# The strain along [100] under uniaxial stress at which Ti3IrSi4 (Pm) attains a prescribed mean nearest-neighbour distance

For Ti3IrSi4 (Pm), the strain along [100] under uniaxial stress is sought at which the mean nearest-neighbour distance equals 2.466 Å within a tolerance of 0.002 Å. The calculations use r2SCAN in VASP. At settings other than -2.25, -1.5, -0.75 and 0 %, no runs could be done.

A first run is made at 0 %. It gives 2.476 Å. The current result is too high, and stretching a crystal usually moves its atoms apart. This fixes the side on which the next setting is chosen. At −1.5 % the calculation gives 2.461 Å.

A straight line through the last two runs reaches the target at about −1.00 %. The nearest available setting is −0.75 %, which gives 2.469 Å. The settings −1.5 % and −0.75 % are adjacent, and the target of 2.466 Å lies between their results, but neither result falls within the tolerance. The closer of the two is −0.75 %, with 2.469 Å. Linear interpolation between them reaches the target at about −1.03 %.